Aim: among 11 germanium-doped crystals that contain phosphorus, find one with a substitution energy of 1.5 eV, within 0.1 eV. Candidates are calculated one by one with MACE-MPA-0 in MACE.

Earlier calculations already provide the changes in volume per atom of the candidates, shown here:

<table>
<tr><th>candidate</th><th>crystal structure</th><th>defect</th><th>change in volume (%)</th></tr>
<tr><td>Ga4SbAs2P</td><td>R3m</td><td>Ge-doped, cell of 32 atoms</td><td>-1.59</td></tr>
<tr><td>Ga2AsP</td><td>R3m</td><td>Ge-doped, cell of 32 atoms</td><td>0.22</td></tr>
<tr><td>In3SbP2</td><td>P3m1</td><td>Ge-doped, +2% biaxial strain in the (0001) plane, cell of 24 atoms</td><td>-1.06</td></tr>
<tr><td>Al3In2AsP4</td><td>R3m</td><td>Ge-doped, cell of 40 atoms</td><td>-0.97</td></tr>
<tr><td>In5As4P</td><td>R3m</td><td>Ge-doped, cell of 30 atoms</td><td>0.09</td></tr>
<tr><td>Ga2InP3</td><td>I-4m2</td><td>Ge-doped, cell of 30 atoms</td><td>0.26</td></tr>
<tr><td>Al6SbAs4P</td><td>Cm</td><td>Ge-doped, cell of 24 atoms</td><td>-0.29</td></tr>
<tr><td>AlP</td><td>wurtzite</td><td>Ge-doped, cell of 36 atoms</td><td>-0.16</td></tr>
<tr><td>Al2Ga3P5</td><td>R3m</td><td>Ge-doped, cell of 30 atoms</td><td>1.10</td></tr>
<tr><td>AlGaAsP</td><td>R3m</td><td>Ge-doped, cell of 28 atoms</td><td>-0.31</td></tr>
<tr><td>Al4As3P</td><td>Pmm2</td><td>Ge-doped, −2.4% biaxial strain in the (001) plane, cell of 32 atoms</td><td>1.13</td></tr>
</table>

The choice is guided by earlier results for germanium-doped crystals that contain phosphorus: a larger change in volume per atom has mostly come with a higher substitution energy.

Ge-doped Al6SbAs4P comes first. Its substitution energy is 1.0 eV. Since the result falls short of the target, the next candidate is chosen with a larger change in volume per atom. This is Ge-doped Ga2InP3, with a change in volume per atom of 0.26 %, and its calculation yields 1.3 eV. To go up, the next choice is Ge-doped Al2Ga3P5, whose change in volume per atom of 1.10 % is larger. It gives 1.5 eV. That matches the target of 1.5 eV, so this is the crystal sought, found after three runs.